Which of 11 crystals that contain mercury reaches a density of 5.480 g/cm³, within 0.100 g/cm³? PET-OMat-S+D3(BJ) calculations in UPET test one candidate at a time. The table gives the known mean atomic mass for every candidate.

| candidate | structure | mean atomic mass (u) |
|---|---|---|
| HgS | zinc blende | 116.33 |
| CdHgC2O6 | R-3 | 43.30 |
| Hg6Te2Se3S | P3m1 | 143.98 |
| Hg4SeS3 | Pm | 122.19 |
| ZnCd2Hg3Te3S3 | Cm | 114.25 |
| Zn3HgSeS3 | P3m1 | 71.49 |
| Cd3HgS4 | Cm | 83.26 |
| HgF | I4/mmm | 109.79 |
| HgSe | P3_221 | 139.78 |
| HgF2 | rutile | 79.53 |
| Cd3HgTe3Se | Cm | 124.95 |

The choice is guided by earlier results for crystals that contain mercury: a higher mean atomic mass has mostly come with a higher density.

Starting with Cd3HgTe3Se, the calculated density is 6.236 g/cm³.

To come down, the next choice is HgF, whose mean atomic mass of 109.79 u is lower. It gives 9.555 g/cm³.

HgF breaks the rule of thumb and moves away from the target. Since mean atomic mass is not all that counts, the search goes on. To come down, the next choice is Zn3HgSeS3, whose mean atomic mass of 71.49 u is lower. It gives 5.455 g/cm³.

This crystal fits the target, so the search stops here.